**Searching crystals that contain scandium for a target formation energy**

We calculate the formation energy of 9 crystals that contain scandium with SG4 in VASP, one candidate at a time, until one comes within 0.060 eV/atom of -0.445 eV/atom. Here is the mean nearest-neighbour distance for each candidate, as found in earlier calculations.

| candidate | structure | mean nearest-neighbour distance (Å) |
|---|---|---|
| ScTiN2 | R-3m | 2.141 |
| Sc2ZnGa | P4/mmm | 2.866 |
| BaScGeF | P4/nmm | 2.686 |
| Sc2AlGa | P4/mmm | 2.888 |
| ScIn3C3 | P6_3/mmc | 2.264 |
| ScCuSe2 | I-42d | 2.446 |
| Sc2GaAg | P4/mmm | 2.911 |
| ScHfN2 | R-3m | 2.231 |
| Sc2GaCu | P4/mmm | 2.838 |

Among crystals that contain scandium, a larger mean nearest-neighbour distance has mostly gone with a higher formation energy in earlier results, and the search uses this to choose candidates. Our first calculation is for Sc2ZnGa, with a result of -0.539 eV/atom. Too low, so we pick a candidate with a larger mean nearest-neighbour distance. Sc2GaAg has 2.911 Å and gives -0.485 eV/atom. Since the value is within the tolerance, this is the crystal the search was meant to find.